### On the strain along [100] under uniaxial stress required for a given band gap of ScNbO4 (Cmmm)

The aim is to find the strain along [100] under uniaxial stress at which the band gap of ScNbO4 (Cmmm) equals 3.697 eV, within a tolerance of 0.007 eV. The calculations use G0W0@r2SCAN in VASP. Prior to these calculations, all structures were relaxed with PBEsol. The set of settings at which calculations were possible is limited to -1.6, -0.8, 0, +0.8 and +1.6 %.

At 0 %, the initial run yields 3.635 eV. This value is too low. Since a single run does not indicate in which direction to proceed, a second calculation is made at -1.6 %, which yields 3.710 eV. The results at -1.6 % and 0 % lie on either side of the target, so the next run is placed between them, at -0.8 %. It gives 3.674 eV. No setting satisfies the requirement. The target, 3.697 eV, falls between the results obtained with the neighbouring settings -1.6 % and -0.8 %, and neither is within the tolerance. Setting -1.6 % comes nearest, with 3.710 eV. Interpolating linearly between the two gives approximately -1.31 %.